## Target formation energy among crystals of space group P4/mmm that contain selenium

Which of 15 crystals of space group P4/mmm that contain selenium has a formation energy of -0.380 eV/atom, within 0.050 eV/atom? Candidates are calculated one at a time with PBE in VASP.

For all candidates, the mean atomic mass is known in advance, as listed below.

```
candidate    mean atomic mass (u)
GaAuTeSe                   118.32
W2SeO9                      49.22
Sn2Pb2Te3Se                139.20
KHf2BiSe6                  107.89
Na3SeS2                     35.34
TlBiSeS                    131.10
CaCu2PbSe4                  86.28
Hf2SeSF4                    68.00
Ti2GaCuSe6                  70.28
KZr2BiSe6                   90.44
Sr2TiNbSe6                  78.98
KTi2BiSe6                   81.76
CaOsSeO2                    68.26
Mg6TeSe2S3                  43.96
CaPbSe2                    101.31
```

For crystals of space group P4/mmm that contain selenium, earlier results link the mean atomic mass to the formation energy. Those with a higher mean atomic mass mostly have a higher formation energy. The search makes use of this trend.

The first candidate is CaOsSeO2, with a formation energy of -1.118 eV/atom. The value lies below the target. The next choice is CaPbSe2, with a higher mean atomic mass of 101.31 u. It gives -1.288 eV/atom. The result for CaPbSe2 moved away from the target, against the rule of thumb. The mean atomic mass is therefore not all that counts. Since the value is too low, Sn2Pb2Te3Se is taken next for its higher mean atomic mass of 139.20 u. The result is -0.363 eV/atom. This crystal meets the target within the tolerance. The search is complete.